# TaS2 (CdI2 type): adjusting pressure to reach a chosen lattice parameter a

Using PBE+D3(BJ) in VASP, we look for the pressure at which the lattice parameter a of TaS2 (CdI2 type) comes to 3.280 Å, with a tolerance of 0.004 Å. We can only run the calculations at 0, 2, 4 and 8 GPa.

The search starts at 0 GPa, where the result is 3.327 Å. The current value is too high, and pressure usually shortens the lattice parameters. The next setting is therefore 2 GPa. It returns 3.303 Å.

A linear estimate from the last two points puts the target at about 3.9 GPa. The closest setting available is 4 GPa, and it yields 3.282 Å. The search stops here, with three runs in total, because this value matches 3.280 Å closely enough.